For SrHfAl2O6 (R32), the task is to tune the pressure until the mean nearest-neighbour distance is 1.91 Å, within 0.01 Å. Each setting is calculated with PBEsol in Quantum ESPRESSO. The setup allows runs at 0, 4, 8 and 16 GPa only, and nothing in between.

The search begins at 0 GPa, with a result of 1.95 Å. Our current value was too high. Physics helps here: pressure usually brings the atoms closer together. That fixes the side of the next setting, 4 GPa, and the run there gave 1.94 Å. The last two runs define a straight line that crosses the target at about 16.0 GPa. At 16 GPa, the closest setting we can use, the result is 1.91 Å. That meets the target of 1.91 Å within the tolerance, which ends the search after three runs.